## Selection of crystals of three elements by formation energy

To find which of 10 crystals of three elements came to a formation energy of -2.11 eV/atom, within 0.09 eV/atom, candidates were calculated singly in VASP 6.6.1 with PBEsol. The mean nearest-neighbour distance of each candidate, known from earlier calculations, was as follows.

| candidate | structure | mean nearest-neighbour distance (Å) |
|---|---|---|
| AlMo2N3 | R32 | 2.08 |
| Cu3BiP | P-6m2 | 2.28 |
| SrMn7O12 | Im-3 | 1.97 |
| Zn2AlCu5 | I4/mmm | 2.55 |
| V3RuO8 | C2/m | 1.90 |
| GaIn4P5 | Imm2 | 2.47 |
| CdSnS2 | R-3m | 2.76 |
| MgSnO3 | Pnma | 2.04 |
| Ru2Mo3N5 | P-6m2 | 2.09 |
| CoNiMo | I4mm | 2.49 |

For crystals of three elements, earlier results indicated that the formation energy was mostly higher where the mean nearest-neighbour distance was larger. This rule guided the search. For the first candidate, Cu3BiP, the result was 0.28 eV/atom. Too high. The search moved to a smaller mean nearest-neighbour distance and chose V3RuO8, at 1.90 Å, which gave -2.15 eV/atom. The search ended here, since this was the crystal that had been sought.